For ZrNb5N6 (Cmmm), the pressure is sought that yields a volume per atom of 10.774 Å³, with a tolerance of 0.020 Å³. Answers are obtained from r2SCAN calculations carried out with VASP 6.6.1. Calculations could be carried out only at 0, 3, 6, 9 and 12 GPa.

At 0 GPa, the first result is 10.976 Å³. The current value is too high. As pressure lowers the volume per atom, the appropriate next setting is 3 GPa, for which the calculation returned 10.868 Å³.

A linear estimate from the last two runs gives about 5.6 GPa. The nearest setting that can be used is 6 GPa, yielding 10.765 Å³. The result agrees with the target of 10.774 Å³ within the tolerance, which concludes the search.

The runs described above are listed below in the order in which they were carried out.

| pressure (GPa) | volume per atom (Å³) |
|---|---|
| 0 | 10.976 |
| 3 | 10.868 |
| 6 | 10.765 |